The question is this. At which biaxial strain in the (0001) plane does the mean nearest-neighbour distance of NaInS2 (R-3m) reach 2.718 Å, within 0.002 Å? We answer it with calculations using PBEsol in SIESTA. Only a fixed set of settings can be run: 0, +1, +2 and +3 %.

The search begins at 0 %, and this run gives 2.706 Å.

Here the result is too low. Since stretching a crystal usually moves its atoms apart, we can tell where to look rather than guess. The next run uses +2 %, and it yields 2.728 Å.

A linear estimate from the last two runs puts the target at about +1.1 %. The closest setting we can use is +1 %, and it gives 2.717 Å.

The result lies within the tolerance, so no further runs are needed.